We look for the share of Pb replaced by Ge at which PbSe (rock salt) has a density of 7.43 g/cm³, within 0.10 g/cm³. All runs use PBE in VASP. Runs are possible only at 0, 25, 50, 75 and 100 %.

Run 1 at 50 % gives 6.82 g/cm³.
Too low. One point gives no direction, so the second run is at 0 %, giving 7.90 g/cm³.
A straight line through the last two runs reaches the target at about 22 %. The nearest available setting, 25 %, gives 7.36 g/cm³.
This is close enough to the target, and the search ends after three runs.